Search over 8 films with (101) faces. Target minimum direct gap: 0.91 eV within 0.10 eV. Each candidate is a separate PBEsol calculation in the unnamed code.

Known mean nearest-neighbour distances from earlier calculations, listed by candidate:

```
candidate,crystal structure,film,mean nearest-neighbour distance (Å)
Ba3Sc2O6(101),I4/mmm,12.1 Å,2.180
CaMoO4(101),I4_1/a,4.7 Å,1.844
Ge3S2O4(101),–,"7 Å, S at the surface",1.948
TeO2(101),P4_12_12,4.1 Å,1.912
YVO4(101),I4_1/a,4.6 Å,1.786
BaAlGeF(101),P4/nmm,3.9 Å,2.511
BeO(101),P4_2/mnm,11.6 Å,1.575
Bi2TeO2(101),I4/mmm,7.6 Å,2.352
```

Known trend for films with (101) faces: as mean nearest-neighbour distance rises, minimum direct gap mostly falls. The choice of candidates follows this.

1. Candidate 1 is BaAlGeF(101). The calculated minimum direct gap is 0.67 eV.
2. That is too low. Next comes a crystal with a smaller mean nearest-neighbour distance: Ba3Sc2O6(101), at 2.180 Å. It gives 2.54 eV.
3. The value is too high, so the search moves to a larger mean nearest-neighbour distance. Bi2TeO2(101) has 2.352 Å, and its result is 1.12 eV.

Search ended without a match. From the results so far and the search rule, the wanted crystal should have a mean nearest-neighbour distance between 2.352 Å and 2.511 Å. No untried candidate has a mean nearest-neighbour distance in that range. Closest result: Bi2TeO2(101), at 1.12 eV.